Task: find which of 12 crystals that contain phosphorus had a maximum zone-centre phonon frequency without LO shift of 329.7 cm⁻¹, within 10.0 cm⁻¹. The maximum zone-centre phonon frequency without LO shift was calculated with PBE+D4 in CP2K 2026.2, one candidate at a time. Known from previous calculations, the bulk modulus of the candidates was as follows.

```
candidate	bulk modulus (GPa)
In3SbAsP (Cm)	52.34
Al2PN (Pmc2_1)	126.91
Al3SbAsP (Cm)	69.56
Al2AsP (R3m)	79.93
In3SbP2 (P3m1)	54.07
Al3AsP2 (Imm2)	82.99
In2SbP (P-4m2)	51.01
In3AsP2 (Imm2)	61.36
In5As4P (R3m)	56.12
Al3AsP2 (I-4m2)	82.97
AlIn2Sb2P (P3m1)	51.75
GaBP2 (R3m)	108.33
```

For crystals that contain phosphorus, earlier results showed bulk modulus and maximum zone-centre phonon frequency without LO shift rising together: where the bulk modulus was higher, the maximum zone-centre phonon frequency without LO shift was mostly higher as well. The candidates were chosen accordingly. The search began with Al2AsP. Result: 425.5 cm⁻¹. The last result was above the target. Next was In3AsP2, chosen for its lower bulk modulus of 61.36 GPa, and it gave 325.4 cm⁻¹. That matched the target of 329.7 cm⁻¹ within the tolerance, and the search among crystals stopped here.